This exercise looks for a minimum direct gap of 1.076 eV, within 0.200 eV, among 12 crystals of two elements. Candidates are run one after the other with G0W0@PBE in VASP 6.6.1. All structures had been relaxed beforehand with r2SCAN.

The mean atomic mass of every candidate is already known and is listed below.

| candidate | structure | mean atomic mass (u) |
|---|---|---|
| BeTe | zinc blende | 68 |
| CaS | rock salt | 36 |
| SiSn | zinc blende | 73 |
| CdS | rock salt | 72 |
| ZrC | zinc blende | 52 |
| ZrO2 | P4_2/mnm | 41 |
| LiCl | rock salt | 21 |
| SiC | Cm | 20 |
| SiGe | Pmna | 50 |
| InBr | Cmcm | 97 |
| AlAs | wurtzite | 51 |
| RuSi | zinc blende | 65 |

Among crystals of two elements, a higher mean atomic mass has mostly gone with a smaller minimum direct gap in earlier results. The search uses this to choose candidates. We start with CdS and obtain a minimum direct gap of 2.426 eV. This is too high, so the next candidate has a higher mean atomic mass: SiSn, with 73 u. It gives 1.176 eV. This is the crystal the search was looking for.